### Biaxial strain in the (11-20) plane as a control on the strain normal to the plane of NiPt (P3m1)

This search looks for the biaxial strain in the (11-20) plane that brings the strain normal to the plane of NiPt (P3m1) to 0.729 % within 0.100 %. All runs use PET-OMat-S in UPET. Runs are possible at -1.6, -0.8, +0.8 and +1.6 % only, so the answer has to be one of these settings.

Starting at +1.6 %, the calculation gives −1.202 %. It is known that a crystal that is stretched in a plane usually gets thinner across it. With the current value too low, this points to +0.8 %, and the result there is −0.641 %.

The last two runs, joined by a straight line, point to about −1.15 %. The run is made at −0.8 %, the nearest available setting, with a result of 0.738 %. Here the target of 0.729 % is met within the tolerance, after three runs in total.